For Cd2TeS (P3m1), we want the share of Cd replaced by Al that gives a lattice parameter a of 4.418 Å within 0.003 Å. Calculations with PBEsol in Quantum ESPRESSO 7.5 settle this. Only the settings 0, 5.56, 12.5 and 25 % are available for runs.

The search begins with a run at 12.5 %, which gives 4.365 Å. This is too low, and one run does not tell us which way to go. A second run at 5.56 % gives 4.361 Å. The last step went the wrong way, so we turn to 25 %, on the other side. It gives 4.419 Å. That is within the tolerance, which ends the search after three runs. Between the runs, exactly 4.418 Å is reached at about 24.77 %, by interpolation.